Crystals that contain carbon: identification of a crystal with a target electron–phonon coupling constant

Target: an electron–phonon coupling constant of 0.516, within 0.020. Candidates: 14 crystals that contain carbon. Method: PBEsol in the unnamed code, one candidate per run.

Values of Drude plasma energy for each candidate, from earlier calculations, are listed below.

```
candidate  structure  Drude plasma energy (eV)
ZrC        rock salt                     3.211
TaVWC2           R3m                     5.594
Zr2C            R-3m                     3.854
Ta2VCN2           Pm                     3.568
HfTi2C2N        I4mm                     5.032
Mo2SiC          Pmm2                     4.454
Y2C             R-3m                     2.615
Hf3C2N        I4/mmm                     5.676
HfMoPC          P3m1                     3.198
Ta2NbVC2        P3m1                     2.497
Nb2C       CdI2 type                     3.191
NbAlPC          P3m1                     4.269
Ti2VCN2       I4/mmm                     5.755
Zr3CN2          Immm                     6.860
```

Earlier results for crystals that contain carbon show that those with a higher Drude plasma energy mostly have a larger electron–phonon coupling constant. This guides the choice of candidates.

1. The first candidate is HfTi2C2N. Its electron–phonon coupling constant comes out as 0.454.
2. Since the value is below the target, Hf3C2N is chosen next for its higher Drude plasma energy of 5.676 eV. It yields 0.365.
3. For Hf3C2N, the value shifted in the wrong direction. The Drude plasma energy therefore does not determine the result alone, and further candidates are needed. Since the value is below the target, Zr3CN2 is chosen next for its higher Drude plasma energy of 6.860 eV. It yields 0.522.

The crystal therefore matches the target, and no further candidates are needed.